The task is to find the pressure at which BN (zinc blende) has a lattice parameter a of 3.6129 Å, to within 0.0007 Å. Each run uses PET-OMat-S in UPET 0.3.1. Runs can only be done at 0, 1.5, 3 and 4.5 GPa. Nothing in between is available.

At 0 GPa, the first calculation yields 3.6229 Å. We know that pressure usually shortens the lattice parameters. With the value so far too high, the next setting to try is 1.5 GPa. It gives 3.6180 Å.

A straight line through the two latest runs crosses the target at about 3.1 GPa. The run at 3 GPa, nearest to this, gives 3.6132 Å. The target of 3.6129 Å is met within the tolerance, and the search finishes after three runs.